We searched among 10 crystals of three elements for one with a minimum optical phonon frequency of 106 cm⁻¹, within 5 cm⁻¹, calculating the minimum optical phonon frequency with PBEsol in Quantum ESPRESSO for one candidate at a time.

The table below lists the bulk modulus of each candidate, as known from earlier calculations.

\begin{tabular}{lr}
\hline
candidate & bulk modulus (GPa) \\
\hline
Sr2BrN (R-3m) & 50.6 \\
TaCo2Ir (P4/mmm) & 300.3 \\
TiIrAs (half-Heusler) & 185.7 \\
ZnBeS2 (P3m1) & 85.8 \\
Sc3SnC (Pm-3m) & 109.5 \\
Al2CuRh (P4/mmm) & 167.4 \\
Li2AgGe (F-43m) & 60.7 \\
AlAuS2 (R-3m) & 86.2 \\
HgCdSe2 (R3m) & 51.9 \\
Sr4Te3S (Pm-3m) & 38.5 \\
\hline
\end{tabular}

Earlier results for crystals of three elements show that those with a higher bulk modulus mostly also have a higher minimum optical phonon frequency, and this trend guided the choice among the candidates.

For the first candidate, TiIrAs, we obtain a minimum optical phonon frequency of 205 cm⁻¹. The value exceeds the target, and we therefore selected Sr4Te3S, whose bulk modulus of 38.5 GPa is lower. Its calculation gives 27 cm⁻¹. A straight line through the last two results puts the target at a bulk modulus of about 103.8 GPa. Of those left, Sc3SnC comes nearest (109.5 GPa), and it gives 146 cm⁻¹. Going by a linear estimate through the last two results, the target lies at a bulk modulus near 85.6 GPa. Among the remaining crystals, ZnBeS2 is closest with 85.8 GPa, and it gives 108 cm⁻¹. This crystal is therefore the one sought, and the search ended after four runs.